Our target is an ionisation energy of 5.813 eV for AlP (wurtzite), with a tolerance of 0.007 eV. The quantity to vary is the thickness of a film with (10-10) faces. Calculations are done with PBE+D3 in PySCF. The geometries used here come from an earlier relaxation with r2SCAN. The calculations are limited to the settings 6.7, 10, 13.4 and 16.7 Å.

At 10 Å, the calculation gives 5.724 eV. The result is below the target. To learn which way the value moves, we run at 16.7 Å. This gives 5.680 eV.

Going that way made things worse. So we go the other way, to 6.7 Å, and obtain 5.813 eV. The value matches the target within the tolerance. The search is complete after three runs.